We sought the pressure at which the mean nearest-neighbour distance of RbPbCl3 (cubic perovskite) reaches 3.0747 Å, within 0.0040 Å, using PBE calculations in VASP. Within this study, runs can be made at 0, 0.5, 1 and 2 GPa and at no other setting.

Our initial setting of 0 GPa gives 3.0881 Å. At this stage the result was too high. It is known that pressure usually brings the atoms closer together, so 0.5 GPa was chosen next, giving 3.0659 Å. No setting reached the target of 3.0747 Å. The neighbouring settings 0 GPa and 0.5 GPa bracket it, but neither result lies within the tolerance. The closest is 0.5 GPa, with 3.0659 Å, and linear interpolation between the two results places the target at about 0.30 GPa.